# Tuning the band gap of Mg2ZnCdO4 (P4mm) by changing the strain along [110] under uniaxial stress

In this example we wanted to know at which strain along [110] under uniaxial stress the band gap of Mg2ZnCdO4 (P4mm) reached 0.55 eV, within 0.01 eV. We answered this with LDA calculations in GPAW. All structures had been relaxed with PBEsol before we ran the calculations described here. We restricted ourselves to -0.8, 0, +0.8 and +1.6 %, because no calculations could be carried out at any other setting.

Our first run was at +0.8 %. It gave 0.63 eV.

That was too high. To learn which way the value changed, we ran a second calculation at 0 %, which gave 0.59 eV.

We drew a straight line through the last two results. It crossed the target at about -0.80 %, so we ran the nearest available setting, -0.8 %, and got 0.54 eV.

That met the target: at -0.8 % the value was 0.54 eV. We needed three runs in total to reach 0.55 eV.